The question here is the thickness of a film with (100) faces at which GaAlN2 (Pmn2_1) attains an electron affinity of 3.20 eV, within 0.02 eV, and it is answered by calculations with HSE06@PBE in GPAW. The structures used here had been relaxed beforehand with PBE. Runs could be performed at 4.8, 6.3, 7.9 and 9.5 Å and at no other settings.

At 4.8 Å, the first run yields 3.59 eV. With the first run placed at the extreme end of the range and its result too high, the search could only move in one direction. 7.9 Å was therefore tried next, giving 3.27 eV. The last step went the right way but not far enough, so the next run is at 9.5 Å, further on. It gives 3.19 eV. That result is within the tolerance, and no further runs were needed.